Selecting among crystals of space group R3m that contain oxygen by density

This part of the data set looks for a crystal among 15 crystals of space group R3m that contain oxygen whose density is 5.7 g/cm³, to within 0.2 g/cm³. Candidates are calculated one after the other with MACE-MPA-0 in MACE 0.3.16. The known mean atomic masses of the candidates are given in the table that follows.

\begin{tabular}{lr}
\hline
candidate & mean atomic mass (u) \\
\hline
MgAl3GaCdO8 & 30 \\
ScAlSb2O6 & 41 \\
MgGaInO4 & 39 \\
MgSc2O4 & 25 \\
MnSbO3 & 45 \\
LuAlFeO4 & 46 \\
CsLiTa2O6 & 60 \\
Ca2ZrHfO6 & 45 \\
KTaO3 & 54 \\
CdSnO3 & 56 \\
AlGaIn2Cd2O8 & 49 \\
HfSnPb2O6 & 81 \\
FeAsO3 & 36 \\
Ti3GeO8 & 29 \\
Ga2CdO4 & 45 \\
\hline
\end{tabular}

Since earlier results for crystals of space group R3m that contain oxygen show that those with a higher mean atomic mass mostly also have a higher density, the mean atomic mass served as a guide in choosing the next candidate.

The search starts with LuAlFeO4, whose density comes out at 6.2 g/cm³.

The result is too high. A crystal with a lower mean atomic mass is chosen next, namely ScAlSb2O6, with 41 u, and the calculation gives 5.0 g/cm³.

The value falls short, so MnSbO3 is calculated next, as its mean atomic mass of 45 u is higher. This gives 5.6 g/cm³.

This crystal is therefore the one the search was looking for, found after three runs.